This search looks for the strain along [1-100] under uniaxial stress that gives InSb (wurtzite) a volume per atom of 34.71 Å³, within 0.02 Å³. All runs use PET-OMAD-S in UPET 0.3.1. The available settings are -1.5, -0.75, 0, +0.75 and +1.5 %, and no others can be run.

Starting at 0 %, we get 34.61 Å³.

We know that stretching a crystal usually gives it more volume. With the current value too low, that points toward +1.5 %, which comes out at 34.80 Å³.

A straight line through the last two runs reaches the target at about +0.79 %. The nearest available setting is +0.75 %, which gives 34.71 Å³.

The target of 34.71 Å³ is met within the tolerance, and the search ends here.

The table below collects every run from this page, in the order they were made.

| strain (%) | volume per atom (Å³) |
|---|---|
| 0 | 34.61 |
| 1.5 | 34.80 |
| 0.75 | 34.71 |